The question is at which strain along [0001] under uniaxial stress the volume per atom of Zr5CuSn3 (P6_3/mcm) equals 20.911 Å³, to within 0.030 Å³. It is answered by PBEsol calculations carried out in VASP. Runs are available only at the following settings: -1.5, 0, +1.5 and +3 %.

At 0 %, the calculated value is 20.540 Å³. The current result is too low. It is known that stretching a crystal usually gives it more volume. Accordingly, +1.5 % is chosen next. Result: 20.733 Å³. Assuming a linear dependence between the last two runs gives +2.9 %. The closest setting available, +3 %, yields 20.927 Å³. This meets the target within the tolerance, which concludes the search.